**ZnS (R3m): solving for the biaxial strain in the (0001) plane at a wanted volume per atom**

For ZnS (R3m), I searched for the biaxial strain in the (0001) plane that gives a volume per atom of 20.61 Å³ within 0.02 Å³, using PBE in VASP. Only 0, +0.5, +1 and +1.5 % can be run, and nothing in between.

At 0 % the result is 20.19 Å³. The value so far is too low. Since stretching a crystal usually gives it more volume, the next setting to try is +0.5 %, which gives 20.33 Å³. From a linear estimate the target lies at about +1.50 %, so next is +1.5 %, the closest available. It gives 20.62 Å³. This meets the target within the tolerance. Total: three runs.